The question here is which biaxial strain in the (001) plane gives GaIn3TeSe3 (Pm) a mean nearest-neighbour distance of 2.5879 Å, within 0.0010 Å, and we settled it with PET-MAD-S 1.6+D3(BJ) calculations in UPET. Calculations are available only at -2.25, -1.5, -0.75 and 0 %, so the answer is limited to these settings.

The search began at −2.25 %, where the value is 2.5808 Å.
Given that stretching a crystal usually moves its atoms apart, a value that is too low points toward −0.75 %, and the run there gave 2.5948 Å.
The last two runs, joined by a straight line, suggest roughly −1.49 %, and the nearest setting we could use, −1.5 %, yields 2.5878 Å.
With this the target of 2.5879 Å is met within the tolerance, and the search is complete.